Calculations with PBEsol, run in VASP 6.6.1, were set up to find the biaxial strain in the (0001) plane at which the maximum zone-centre phonon frequency without LO shift of LiCoO2 (P6_3mc) reached 653 cm⁻¹, give or take 1 cm⁻¹. Only a fixed set of settings was available for the simulations: -2.25, -1.5, -0.75 and 0 %.

The initial run was made at -1.5 % and gave 646 cm⁻¹. The value was below the target, but one run gave no direction, so the next was made at -0.75 %, giving 640 cm⁻¹. A linear estimate from the last two runs put the target near -2.38 %, so the run was made at -2.25 %, the closest setting available. It gave 653 cm⁻¹. This matched 653 cm⁻¹ closely enough, and the search was complete.